Goal: among 10 crystals of space group Pm, one with a formation energy of -0.9537 eV/atom, within 0.0300 eV/atom. Candidates run one by one with PBE+D3(BJ) in VASP.

Mean nearest-neighbour distance for each candidate, from earlier calculations:

| candidate | mean nearest-neighbour distance (Å) |
|---|---|
| NbMo3Se2S6 | 2.4295 |
| ZrTiSeS5 | 2.3373 |
| Nb2W2TeSe2S5 | 2.4769 |
| TiSnTe2S2 | 2.5682 |
| ZrSnP2I2 | 2.6993 |
| Nb2W2Se3S5 | 2.4631 |
| BiSb6AsSe12 | 2.7898 |
| TiSn3S8 | 2.5193 |
| Re4Te3SeS4 | 2.4705 |
| W3MoTe2SeS5 | 2.4637 |

In earlier results for crystals of space group Pm, the formation energy is mostly higher when the mean nearest-neighbour distance is larger. This is used to pick candidates.

First candidate: ZrSnP2I2, formation energy -0.4929 eV/atom.

To bring the result down, Nb2W2TeSe2S5 was tried, having a smaller mean nearest-neighbour distance of 2.4769 Å. It gives -0.8534 eV/atom.

The last two results, joined by a straight line, reach the target at a mean nearest-neighbour distance of approximately 2.4150 Å. The next candidate is therefore NbMo3Se2S6 (2.4295 Å), giving -0.9548 eV/atom.

This crystal meets the target of -0.9537 eV/atom within tolerance. Search ends.